Using r2SCAN+D3(BJ) in VASP 6.6.1, I calculate the change in volume per atom of 12 point defects in crystals that contain selenium one at a time until one gives −1.247 % within 0.200 %.

From earlier calculations, I already have the distance to the site's neighbours for every candidate:

```
candidate   crystal structure                      defect  mean distance to neighbours (Å)
GaTlTeSe                  R3m  Br-doped, cell of 28 atoms                           2.6954
NbWSe4                  P-6m2   P-doped, cell of 24 atoms                           2.4050
W4TeSe6S                 P3m1  Br-doped, cell of 48 atoms                           2.6429
TiSn2Se2S4               P3m1                      25% Al                           2.5146
Hf2TeSe2S                P3m1                      25% Cl                           2.6941
Mo2SeS3                P2_1/m  Te-doped, cell of 24 atoms                           2.6933
Pt4Se5S3                 P3m1   I-doped, cell of 36 atoms                           2.7708
W3MoSeS7                 P3m1                    4.76% Sb                           2.7505
W2SeS3                   P3m1   P-doped, cell of 24 atoms                           2.4036
W2Se3S                  P-6m2   I-doped, cell of 36 atoms                           2.8025
Sn4Se5S3                   Pm  As-doped, cell of 24 atoms                           2.7058
ZrTiSeS3                 P3m1  Hf-doped, cell of 24 atoms                           2.5208
```

My choice was guided by earlier results for point defects in crystals that contain selenium. In these, a larger distance to the site's neighbours mostly comes with a larger change in volume per atom. Starting with I-doped Pt4Se5S3, I obtain a change in volume per atom of 3.137 %. Too high, so next comes P-doped NbWSe4 with a smaller distance to the site's neighbours of 2.4050 Å, giving −0.565 %. To bring the value down, I pick P-doped W2SeS3, with a smaller distance to the site's neighbours (2.4036 Å), and get −1.214 %. This crystal meets the target of −1.247 %, which ends the search.